This search looks for the biaxial strain in the (0001) plane that brings the in-plane stress of ZrHfCN (R3m) to -9.589 GPa within 2.000 GPa. All runs use PBEsol in VASP 6.6.1. Runs are possible at -3, -1.5, +1.5 and +3 % only, so the answer has to be one of these settings.

Starting at +1.5 %, the calculation gives 7.789 GPa.

The value so far is too high. Since more stretching needs more tensile stress, the next setting is -1.5 %, which gives -8.565 GPa.

That result lies close enough to -9.589 GPa, so no further run is needed.